We search 12 crystals that contain bismuth for a Fermi velocity of 4.3 ×10⁵ m/s, within 0.2 ×10⁵ m/s, using PBEsol calculations in GPAW, one candidate after another.

Earlier calculations give the mean nearest-neighbour distance of each candidate, listed in the table below.

```
candidate	structure	mean nearest-neighbour distance (Å)
LaLuBiAs	R3m	2.9697
SiPbBi2	P3m1	2.9526
CuPd2Bi	P-6m2	2.6332
LiAg2Bi	Heusler	2.9463
In2Bi	P-6m2	3.1781
CuBiS2	Amm2	2.4859
BeGeBi2	P3m1	2.5799
InBi	CsCl type	3.3056
CuBiO2	P4mm	2.1065
ZnPd2Bi	Heusler	2.8151
MgZrBi2	R-3m	2.9902
CdSiBi2	P3m1	2.7185
```

For crystals that contain bismuth, the mean nearest-neighbour distance and the Fermi velocity mostly rise together in earlier results, with a larger mean nearest-neighbour distance going with a higher Fermi velocity. The choice below follows this. The search begins with MgZrBi2, whose Fermi velocity is 4.9 ×10⁵ m/s. With the value above the target, SiPbBi2 is chosen for its smaller mean nearest-neighbour distance of 2.9526 Å. It yields 6.9 ×10⁵ m/s. For SiPbBi2, the value moved the wrong way. The mean nearest-neighbour distance alone does not decide the outcome, so we keep going. With the value above the target, BeGeBi2 is chosen for its smaller mean nearest-neighbour distance of 2.5799 Å. It yields 5.2 ×10⁵ m/s. A straight line through the last two results puts the target at a mean nearest-neighbour distance of about 2.3826 Å. Among the candidates left, CuBiS2 comes nearest (2.4859 Å), and it gives 4.4 ×10⁵ m/s. Here the search ends, since this is the crystal we wanted.